Nb (bcc): the pressure that gives a wanted lattice parameter a

Using Quantum ESPRESSO and PBEsol, we sought the pressure at which the lattice parameter a of Nb (bcc) comes to 3.2545 Å, with a tolerance of 0.0020 Å. Runs are available only at 0, 1.5, 3 and 6 GPa.

The first run, at 0 GPa, gives 3.2721 Å.

1.5 GPa is run next, because the value is too high and pressure usually shortens the lattice parameters. It gives 3.2635 Å.

A straight line through the last two runs reaches the target near 3.1 GPa. The nearest available setting, 3 GPa, gives 3.2551 Å.

The target, 3.2545 Å, is met within tolerance, and the search ends.

The table lists every run above in order.

| pressure (GPa) | a (Å) |
|---|---|
| 0 | 3.2721 |
| 1.5 | 3.2635 |
| 3 | 3.2551 |